## Selection of a crystal with a chosen minimum optical phonon frequency from crystals that contain germanium

Among 14 crystals that contain germanium, one is sought whose minimum optical phonon frequency equals 50.70 cm⁻¹ to within 5.00 cm⁻¹. Candidates are calculated one by one with PET-OMat-S+D3(BJ) in UPET.

For each candidate, the bulk modulus is already available from previous calculations.

```json
[
  {"candidate": "Hf3Si6Ge3N16", "structure": "P1", "bulk modulus (GPa)": 157},
  {"candidate": "Ge2Sn2SeS7", "structure": "P3m1", "bulk modulus (GPa)": 40},
  {"candidate": "Ga2CdGeAs4", "structure": "I-42m", "bulk modulus (GPa)": 61},
  {"candidate": "Na3LiGe4", "structure": "Pnma", "bulk modulus (GPa)": 25},
  {"candidate": "Ge5SnN8", "structure": "R-3m", "bulk modulus (GPa)": 205},
  {"candidate": "SiGe5N8", "structure": "R-3m", "bulk modulus (GPa)": 227},
  {"candidate": "GeSnSb4Se8", "structure": "Cm", "bulk modulus (GPa)": 41},
  {"candidate": "Si3Ge3N8", "structure": "P-6", "bulk modulus (GPa)": 202},
  {"candidate": "GeSnSe2S2", "structure": "Pm", "bulk modulus (GPa)": 38},
  {"candidate": "Cs3LiGe4", "structure": "Pnma", "bulk modulus (GPa)": 15},
  {"candidate": "MgCdGe2P4", "structure": "I-4", "bulk modulus (GPa)": 71},
  {"candidate": "Si3Ge3N8", "structure": "R-3m", "bulk modulus (GPa)": 266},
  {"candidate": "Cu2GeCl6", "structure": "R-3", "bulk modulus (GPa)": 20},
  {"candidate": "SiGeP2", "structure": "Cm", "bulk modulus (GPa)": 29}
]
```

Among crystals that contain germanium, a higher bulk modulus has mostly gone with a higher minimum optical phonon frequency in earlier results. The choice of candidates follows this. Starting with GeSnSe2S2, the result is 72.46 cm⁻¹. A value above the target calls for a lower bulk modulus. The choice is Cs3LiGe4, whose bulk modulus is 15 GPa, and its result is 13.23 cm⁻¹. A linear estimate places the target at a bulk modulus of about 30 GPa. Among those not yet calculated, SiGeP2 comes closest with 29 GPa. It yields 71.30 cm⁻¹. To bring the value down, a candidate with a lower bulk modulus is taken: Cu2GeCl6, at 20 GPa. The result is 57.71 cm⁻¹. No crystal was found. The bulk modulus sought lies between 15 GPa and 20 GPa, according to the results obtained and the rule that directed the search. There is no untried candidate within these bounds. Of the crystals computed in four runs, Cu2GeCl6 came closest, with 57.71 cm⁻¹.